This section asks one question. What strain along [100] under uniaxial stress gives Ge4Sn4TeSe7 (Pm) a minimum direct gap of 0.766 eV, within 0.006 eV? Runs with LDA in CP2K 2026.2 settle it. Before these calculations, the structures were relaxed with a different method, rVV10. We can compute results at 0, +1, +2 and +3 %, and at no other setting.

The first run, at +2 %, gives 0.720 eV.

The value is too low. A single run gives no direction, so we try +3 %. The result is 0.763 eV.

This matches the target within the tolerance, so the search ends after two runs.